Search among 12 crystals of four elements for a maximum zone-centre phonon frequency without LO shift of 226 cm⁻¹, tolerance 20 cm⁻¹. Method: MACE-MPA-0 in MACE, one candidate per run. The table lists the mean nearest-neighbour distance for each candidate, from earlier calculations.

```
candidate            mean nearest-neighbour distance (Å)
Co4PdPt2Rh (P2/m)                                  2.639
LuAlGa2O6 (Cm)                                     1.872
SrNb2Sn3O9 (P-3m1)                                 2.121
Hf2TiNbO8 (P-42m)                                  1.971
Hf3Nb2MoN6 (P-3m1)                                 2.230
Pt3Ge3BC (Amm2)                                    2.190
ZrHf2NbS8 (P-4m2)                                  2.532
Mn2BeSeS2 (P3m1)                                   2.270
Sr2YRuO6 (R-3)                                     2.121
ScTaGa2Pd2 (Pmc2_1)                                2.603
AlInCdO4 (Imma)                                    2.024
Ba2CaSn3O9 (P4/mmm)                                2.231
```

Earlier results on crystals of four elements are used here. In that group, the maximum zone-centre phonon frequency without LO shift is mostly lower where the mean nearest-neighbour distance is larger.

We start with Mn2BeSeS2. Result: 498 cm⁻¹.

Above target. Next candidate: ScTaGa2Pd2, whose mean nearest-neighbour distance is larger at 2.603 Å. Result: 247 cm⁻¹.

The last two results, on a straight line, point to a mean nearest-neighbour distance of about 2.631 Å. Co4PdPt2Rh (2.639 Å) is nearest and gives 226 cm⁻¹.

The target was 226 cm⁻¹. This crystal meets it, so the search stops.